At which strain along [1-100] under uniaxial stress does the mean nearest-neighbour distance of GaN (wurtzite) reach 1.9679 Å, within 0.0020 Å? Calculations with PET-OMat-S in UPET 0.3.1 answer this. Calculations are available only at -3, -1.5, 0, +1.5 and +3 %.

At −3 %, the first result is 1.9466 Å.
The last result was too low. In general, stretching a crystal usually moves its atoms apart. This led to 0 % as the next setting, with a result of 1.9672 Å.
The result lies within the tolerance. No further runs were needed.